This search finds the share of Si replaced by Pb for which the mean nearest-neighbour distance of Si3GeSnC3 (Pmm2) equals 2.041 Å within 0.020 Å. Calculations: PBEsol, VASP. We can only run the calculations at 0, 33.3, 66.7 and 100 %.

First run: 66.7 %, giving 2.137 Å.

Above target. With only one run the direction is unclear, so we test 0 %, which gives 1.978 Å.

From the last two runs, a straight line hits the target at roughly 26 %. At 33.3 %, the closest setting, the result is 2.030 Å.

This lies within the tolerance of the target. The search took three runs.